## Using the biaxial strain in the (0001) plane to bring the phonon-limited electron mobility at 300 K of ScInN2 (R3m) to a chosen value

We wanted to find the biaxial strain in the (0001) plane at which ScInN2 (R3m) had a phonon-limited electron mobility at 300 K of 649.5 cm²/(V s), give or take 10.0 cm²/(V s). For that we ran PBEsol in Quantum ESPRESSO. For the mobility, the bands were fitted to HSE06 in VASP, and the electron–phonon couplings come from a GGA in Quantum ESPRESSO. Only the settings -1.6, -0.8, 0, +0.8 and +1.6 % are admissible for the calculations.

Our first try was at 0 %, which came out at 761.1 cm²/(V s). The value was above the target, but a single point did not show the direction, so we tried −0.8 % next and got 704.1 cm²/(V s).

The linear estimate from the last two runs put the target at about −1.57 %, so we went to −1.6 %, the nearest available setting. That gave 644.1 cm²/(V s). This result was close enough to the target of 649.5 cm²/(V s), and the search ended after three runs.